### Searching crystals that contain aluminium for a given band gap

Here the task is to find, among 9 crystals that contain aluminium, a crystal whose band gap is 1.66 eV, with a tolerance of 0.20 eV. Each candidate is calculated separately with PBE0@PBE, running GPAW 26.7.0. Before these calculations, the structures had been relaxed with another method, namely PBEsol. The following table gives the mean atomic mass of the candidates, which is known beforehand.

```
candidate,structure,mean atomic mass (u)
SrZrAl2O6,P4/mmm,32.9
AlGaB2As4,P-42m,52.3
Al2InN3,P3m1,35.1
LuAlO3,I4/mcm,50.0
Al3As2P,P3m1,43.6
Y2AlN3,I4/mmm,41.1
BaAlGaH2O3,P-62c,35.5
GaAl3N4,Pmn2_1,25.8
AlGaInSb2P,C222_1,81.0
```

For crystals that contain aluminium, I know from earlier results that the band gap mostly falls as the mean atomic mass rises. Where I need a smaller band gap, I pick a candidate whose mean atomic mass is higher. My first choice is Al2InN3, with a result of 2.97 eV. That is too high, so I turn to a crystal with a higher mean atomic mass: Al3As2P, at 43.6 u. It gives 2.67 eV. Since the value lies above the target, I choose a crystal with a higher mean atomic mass. This is AlGaB2As4 (52.3 u), which gives 1.95 eV. Too high, then. I move to AlGaInSb2P, whose mean atomic mass is higher at 81.0 u, and get 1.40 eV. After four runs, I have to stop the search here. From the results so far and the rule that guided it, the crystal I want should have a mean atomic mass between 52.3 u and 81.0 u, but none of the candidates I have not yet tried falls in that range. The closest I came was AlGaInSb2P, with 1.40 eV.